Our target is a maximum atomic spin moment of 1.9 μB, within 0.2 μB, among 11 crystals that contain indium. The maximum atomic spin moment is calculated one crystal at a time with PBE+U in VASP 6.6.1. From earlier calculations we already know the volume per atom of each candidate:

| candidate | volume per atom (Å³) |
|---|---|
| Li2GdIn4 (Pnma) | 22.6 |
| InFeMo2O8 (P1) | 12.0 |
| Mn2InCuO6 (C2/c) | 12.2 |
| InNiF3 (cubic perovskite) | 14.1 |
| HfMnInF7 (Cmcm) | 15.6 |
| MnZn4InO7 (P6_3/mmc) | 12.4 |
| V4AlInO8 (C2/m) | 11.4 |
| EuIn2As2 (P6_3/mmc) | 29.0 |
| AlInCo4O7 (P6_3/mmc) | 11.9 |
| LiMnInF6 (P321) | 13.1 |
| Gd3In5Ir6 (Immm) | 20.9 |

For crystals that contain indium, earlier results suggest a simple rule: a larger volume per atom mostly means a larger maximum atomic spin moment. We follow it here.

1. Starting with EuIn2As2, we get 6.7 μB.
2. The value is too high. Going to a smaller volume per atom, the next candidate is InNiF3 at 14.1 Å³, giving 1.8 μB.

That is within the tolerance, so the search is over.